Share of W replaced by Mo as a control on the density of WO3 (P4/ncc)

We ask at which share of W replaced by Mo the density of WO3 (P4/ncc) reaches 5.11 g/cm³, within 0.10 g/cm³, and answer this with PBEsol calculations in the unnamed code. Calculations are available only at the following settings: 0, 25, 50, 75 and 100 %.

The search opens with a run at 25 %, which gives 6.45 g/cm³.

This is too high, and a single run does not show which way to go, so a second run is made at 50 %. It gives 5.79 g/cm³.

The last two runs, joined by a straight line, point to roughly 76 %. At 75 %, the closest setting available, the value is 5.12 g/cm³.

This meets the target of 5.11 g/cm³ within the tolerance, which concludes the search after three runs.

The runs discussed so far are gathered below, arranged in the sequence in which they were performed.

| share replaced (%) | density (g/cm³) |
|---|---|
| 25 | 6.45 |
| 50 | 5.79 |
| 75 | 5.12 |